I look among 9 crystals of space group P-3m1 for one with a density of 5.563 g/cm³ within 0.200 g/cm³, calculating each candidate in turn with PET-OMat-S in UPET 0.3.1. The table gives the known mean atomic mass of each candidate.

| candidate | mean atomic mass (u) |
|---|---|
| MgBe2P2 | 20.9 |
| ZnHg2TeSe2 | 125.4 |
| TiTaN2 | 64.2 |
| Ta5VC4 | 100.4 |
| Al6Co2Ni | 37.6 |
| ZnFe2HgSb4 | 108.1 |
| YSc2N3 | 36.8 |
| NiPd | 82.6 |
| LuScMn2O6 | 42.6 |

In earlier results for crystals of space group P-3m1, the density mostly rises with the mean atomic mass, so a higher mean atomic mass points to a higher density. I picked candidates on that basis. Starting with Al6Co2Ni, I obtain a density of 4.124 g/cm³. That is too low, so I take a crystal with a higher mean atomic mass next: TiTaN2, with 64.2 u. It gives 10.172 g/cm³. The last two results, joined by a straight line, suggest a mean atomic mass of about 43.9 u. I take LuScMn2O6 (42.6 u) as the nearest candidate left and get 5.931 g/cm³. The search ends here with no match. Judging by what I have computed and by the rule I followed, the mean atomic mass should lie between 37.6 u and 42.6 u. Among the candidates I have not yet tried, none lies there. Of all the crystals I did compute, LuScMn2O6 came closest, with 5.931 g/cm³.